For CdO (rock salt), the share of O replaced by S was sought at which the volume per atom equalled 16.67 Å³ to within 0.30 Å³. All runs used LDA in SIESTA. The available runs covered 0, 25, 50, 75 and 100 %, and nothing in between or beyond.

Run one was done at 50 % and gave 15.78 Å³. This was too low. With only one run, the direction was not yet known, so a second run was made at 0 %. It gave 12.38 Å³. The value moved away from the target, so the direction was reversed. At 75 % the result was 17.51 Å³. Although 16.67 Å³ fell between the results for 50 % and 75 %, neither was within the tolerance, and these two settings were adjacent. The closest run was 75 %, which gave 17.51 Å³. By linear interpolation, the target corresponded to about 63 %.

The runs described above are listed below in the order in which they were carried out.

```
share replaced (%)  volume per atom (Å³)
50                                 15.78
0                                  12.38
75                                 17.51
```